Which biaxial strain in its plane brings WSeS (single layer) to the wanted minimum direct gap

You wanted to know at which biaxial strain in its plane WSeS (single layer) has a minimum direct gap of 2.39 eV, to within 0.03 eV. I ran GFN1-xTB in tblite 0.8.0 at several settings to find out. Only -1.5, -0.75, 0, +0.75 and +1.5 % are available as settings for these runs.

Starting at 0 %, the calculation gave 2.10 eV. It came out too low. To find out which way to go, I ran −0.75 % as well and got 2.23 eV.

From a linear estimate through the last two runs, the target should be at about −1.67 %. At −1.5 %, the nearest available setting, the result was 2.37 eV. That was close enough, so the search ended after three runs.